# The biaxial strain in the (010) plane at which Co3NiSi8 (Cmmm) reaches a chosen density

We look for the biaxial strain in the (010) plane that brings the density of Co3NiSi8 (Cmmm) to 4.887 g/cm³, allowing a deviation of 0.007 g/cm³. Each run uses PBE in VASP 6.6.1. Only the settings -1.6, -0.8, 0, +0.8 and +1.6 % are available for the runs, so the answer has to be one of these.

Starting at +1.6 %, we obtain 4.875 g/cm³. It is known that stretching a crystal usually lowers its density. Since the value so far is too low, this points the search toward 0 %, and that setting gives 4.939 g/cm³. The results at 0 % and +1.6 % enclose the target. A run at +0.8 %, in between, gives 4.908 g/cm³. Since +0.8 % and +1.6 % are neighbouring settings whose results enclose the target of 4.887 g/cm³, and neither result falls within the tolerance, no available setting meets the target. We report +1.6 %, which comes closest with 4.875 g/cm³. A straight line between the two results puts the target at about +1.31 %.